The question here is at which share of S replaced by Se the mean nearest-neighbour distance of Mg2GaAgS4 (Pmn2_1) reaches 2.44 Å, within 0.01 Å, and calculations with r2SCAN in VASP are used to answer it. Only the settings 0, 37.5, 50, 87.5 and 100 % are open to calculation, which means that the value in question has to be located within this fixed set.

At 0 %, the starting point, the result is 2.35 Å. Since the first run used a boundary setting and fell short of the target, there was no choice about the direction in which to proceed. The following run, with 50 %, gave 2.39 Å. Since the last step moved towards the target without reaching it, the setting is carried on to 100 %, which yields 2.48 Å. A linear estimate from the last two results places the target at about 78 %, so the next run is made at 87.5 %, the closest setting available, and gives 2.44 Å. With this value inside the tolerance, the search comes to an end.